Searching crystals that contain aluminium for a given effective hole mass

Problem: find a crystal among 12 crystals that contain aluminium with an effective hole mass of 0.884 mₑ, within 0.040 mₑ. Method: calculate the effective hole mass with PBEsol in SIESTA, candidate by candidate.

For each candidate the band gap is already known from earlier calculations:

```json
[
  {"candidate": "SrTiAl2O6 (P4/mmm)", "band gap (eV)": 0.374},
  {"candidate": "AlInAu2S4 (P222_1)", "band gap (eV)": 0.748},
  {"candidate": "Al3Ga2As2P3 (R3m)", "band gap (eV)": 1.199},
  {"candidate": "AlGaBP3 (Imm2)", "band gap (eV)": 0.640},
  {"candidate": "Al3Ga2Sb4As (Imm2)", "band gap (eV)": 0.471},
  {"candidate": "Al3BN4 (C2/m)", "band gap (eV)": 2.272},
  {"candidate": "YAl2InN4 (I-4m2)", "band gap (eV)": 1.085},
  {"candidate": "ScAl4Ga2InP8 (Pm)", "band gap (eV)": 1.038},
  {"candidate": "ScAl2InN4 (R-3m)", "band gap (eV)": 1.409},
  {"candidate": "Al4In4Sb5As3 (Pmm2)", "band gap (eV)": 0.331},
  {"candidate": "Al5In3N8 (P3m1)", "band gap (eV)": 0.527},
  {"candidate": "TaAlO4 (I4_1md)", "band gap (eV)": 2.444}
]
```

The choice is guided by earlier results for crystals that contain aluminium, in which a larger band gap mostly comes with a larger effective hole mass.

1. The search starts with Al3Ga2Sb4As, which gives 0.108 mₑ.
2. Since the value is too low, we choose ScAl2InN4, whose band gap is larger, at 1.409 eV. Its result is 0.677 mₑ.
3. The result is below the target. We therefore turn to a crystal with a larger band gap, namely Al3BN4 (2.272 eV), and obtain 0.865 mₑ.

The search is therefore complete after three runs, and this crystal is the answer.